Search among 10 crystals that contain chromium for an elastic constant C33 of 389 GPa, within 8 GPa. Each elastic constant C33 is calculated separately, with PET-OMat-S in UPET 0.3.1. Earlier calculations give the formation energy of each candidate:

```
candidate,structure,formation energy (eV/atom)
Cr2Ga,I4/mmm,-0.029
Cr4GaTlC2,P-6m2,0.015
Ti2CrB2,P4/mbm,-0.660
Ta2CrC2,R-3m,-0.324
CrAgSe2,R-3m,-0.297
Cr3CoNiPd,P4mm,0.230
TiCrSiC3,P3m1,0.089
TiCrN,P3m1,-0.873
Cr2W3MoN6,R3,-0.402
Ta8Cr,I4/mmm,0.025
```

Earlier results for crystals that contain chromium show a trend. Those with a higher formation energy mostly have a lower elastic constant C33. This guides the choice.

For Cr2Ga, the first candidate, the calculation gives 198 GPa. The result is below the target. So the next pick is Cr2W3MoN6, with a lower formation energy of -0.402 eV/atom. It gives 791 GPa. Since the result is too high, the next candidate has a higher formation energy. This is CrAgSe2, with -0.297 eV/atom. Its result: 84 GPa. From the last two results, a straight line gives a formation energy of about -0.342 eV/atom. The candidate Ta2CrC2, at -0.324 eV/atom, is nearest. It gives 394 GPa. That is close enough to 389 GPa. This crystal is the answer.